**Strain along [0001] under uniaxial stress as a control on the minimum direct gap of MgCN2 (R-3m)**

We ask at which strain along [0001] under uniaxial stress the minimum direct gap of MgCN2 (R-3m) reaches 4.45 eV, within 0.01 eV, and answer this with PBEsol calculations in the unnamed code. It should be kept in mind that the calculations were restricted to -3, -2, -1 and 0 %.

Starting at 0 %, the result is 4.49 eV. A value that is too high at the very end of the range leaves only one direction open. The search accordingly moves to -1 %, where the result is 4.45 eV. That result is close enough to the target, so no further runs are needed. In total the search took two runs.